Which of 10 crystals of space group P-6m2 has a density of 6.6 g/cm³, within 0.2 g/cm³? We calculate the density one candidate at a time with PBE in the unnamed code.

The candidates and their known mean atomic masses:

| candidate | mean atomic mass (u) |
|---|---|
| AlH5 | 5 |
| Zn | 65 |
| TiCl2F | 34 |
| MgF3 | 20 |
| Zr5AlN6 | 47 |
| Sc3B2Br3 | 50 |
| LiTaBe2N3 | 35 |
| Sb | 122 |
| Be3AgRh4 | 68 |
| TaSi2 | 79 |

Earlier results for crystals of space group P-6m2 show that those with a higher mean atomic mass mostly have a higher density. We use this to guide the choice. First we compute Be3AgRh4 and find a density of 9.1 g/cm³. We need a lower mean atomic mass and take TiCl2F, with 34 u. It returns 2.8 g/cm³. A linear estimate from the last two results suggests a mean atomic mass of roughly 55 u. The closest remaining candidate is Sc3B2Br3 (50 u), which yields 3.9 g/cm³. Too low, so we turn to a higher mean atomic mass and pick Zn (65 u). The result is 6.7 g/cm³. The result satisfies the target 6.6 g/cm³, so the search ends here. It takes four runs.